The transverse strain of Mg2As2O7 (C2/m) as a function of strain along [100] under uniaxial stress

Calculations with PBE in VASP were used to determine the strain along [100] under uniaxial stress for which Mg2As2O7 (C2/m) reaches a transverse strain of 0.610 %, within 0.060 %. The available runs are restricted to -2, -1, +1 and +2 %, and intermediate settings were not computed.

The first run, at +1 %, gives −0.266 %.

So far the result is too low. Because a crystal that is stretched in one direction usually shrinks across it, the search continued with −2 % and obtained 0.597 %. The target, 0.610 %, is thus reached within the tolerance after two runs, and the search ends.